**Searching crystals that contain titanium for a chosen minimum direct gap**

Using LAK in VASP 6.6.1, we will calculate the minimum direct gap of 11 crystals that contain titanium one by one until we find one at 0.5 eV, allowing a deviation of 0.1 eV. The structures used here were relaxed beforehand with a different method, PBE+D3(BJ).

The mean atomic mass of each candidate is already known, as listed in the table below.

| candidate | mean atomic mass (u) |
|---|---|
| ZrTiSe2S2 (P3m1) | 60.2 |
| TiSn3SeS7 (P3m1) | 58.9 |
| TiBr2F2 (Cmmm) | 49.1 |
| TiCdCl6 (C2) | 46.6 |
| TiS2 (P6_3mc) | 37.3 |
| TiSn4S10 (C2/m) | 56.2 |
| Hf3TiSe5S3 (P3m1) | 89.5 |
| ZrTiS4 (P-3m1) | 44.6 |
| ZrTiO4 (P-3m1) | 33.8 |
| TiSnS4 (P-3m1) | 49.1 |
| TiSeS (R3m) | 53.0 |

Among crystals that contain titanium, those with a higher mean atomic mass have mostly shown a smaller minimum direct gap in earlier results. That rule guides the choice here. First on the list is TiSeS, which gives a minimum direct gap of 1.1 eV. The value lies above the target. A crystal with a higher mean atomic mass is therefore next: ZrTiSe2S2, whose mean atomic mass is 60.2 u. It gives 0.5 eV. This is the crystal we were looking for, so the search is finished.